Searching crystals of space group P6/mmm that contain boron for a target shear modulus

The search is among 9 crystals of space group P6/mmm that contain boron. The target is a shear modulus of 249.9 GPa, within 5.0 GPa. Calculations are made singly, with r2SCAN in VASP 6.6.1.

The formation energy of each candidate is known from earlier calculations. The values are listed below.

```
candidate  formation energy (eV/atom)
AlB2                           -0.050
ZrB2                           -1.067
MoB2                           -0.267
YB2                            -0.643
VB2                            -0.770
HfB2                           -1.084
ThLaRu6B4                      -0.502
ScB2                           -0.901
TiB2                           -1.105
```

For crystals of space group P6/mmm that contain boron, earlier results indicate that a higher formation energy mostly goes with a lower shear modulus. The candidates are chosen with this in mind. For TiB2, taken first, a shear modulus of 267.1 GPa is found. The result is too high. A higher formation energy is therefore sought. HfB2 is chosen (-1.084 eV/atom), and it gives 253.2 GPa. The target of 249.9 GPa is met by this crystal. The search stops here.